Our aim is to find the biaxial strain in the (001) plane at which Ge4TeSeS2 (Pm) has a band gap of 1.043 eV, within 0.007 eV. To this end we carry out a series of G0W0@PBEsol calculations in VASP 6.6.1. Before these calculations were made, the crystal structures had been relaxed with a different method, rev-vdW-DF2. In answering this, we are restricted to the settings at which a run can be made, namely 0, +1, +2 and +3 %.

At 0 %, the first calculation gives a value of 0.923 eV. A value that is too low at an end of the range tells us which way to go, since settings exist on one side only. The next step is +2 %, and this run gives 1.046 eV. That falls within the tolerance, so no further runs are needed, and the search is complete after two runs. Between the runs, interpolation puts the point of exactly 1.043 eV near +1.95 %.